The mean nearest-neighbour distance of MnSiCO (Cm) is to be brought to 1.875 Å, within 0.001 Å, by choice of the biaxial strain in the (001) plane. Runs at several settings are calculated with MACE-MPA-0 in MACE. Only the settings -1.5, -0.75, 0, +0.75 and +1.5 % can be used for the runs.

At +1.5 %, a value of 1.883 Å is found in the first run. It is known that stretching a crystal usually moves its atoms apart. With the current value too high, the search was therefore moved to 0 %, which gave 1.875 Å. The target of 1.875 Å is reached within the tolerance. No further settings were tried.